The question was which of 8 crystals of space group I4_1/a had a minimum optical phonon frequency of 140.71 cm⁻¹, within 3.00 cm⁻¹. The minimum optical phonon frequency was calculated with PBEsol in Quantum ESPRESSO, one candidate at a time. The mean nearest-neighbour distance of each candidate was known from earlier calculations and is listed in the following table.

```
candidate  mean nearest-neighbour distance (Å)
WPbO4                                     1.93
BaWO4                                     1.95
ZrHfO4                                    2.07
InAsO4                                    1.80
HfGeO4                                    1.84
MoPbO4                                    1.91
ZrSiO4                                    1.74
SrMoO4                                    1.91
```

Previous results had indicated that, among crystals of space group I4_1/a, a larger mean nearest-neighbour distance usually meant a lower minimum optical phonon frequency, and candidates were chosen with this in view.

1. A first calculation, for ZrSiO4, gave a minimum optical phonon frequency of 196.77 cm⁻¹.
2. As the value was above the target, HfGeO4 was calculated next, having a larger mean nearest-neighbour distance, 1.84 Å. It gave 140.68 cm⁻¹.

This crystal was therefore the one sought, and the search ended after two runs.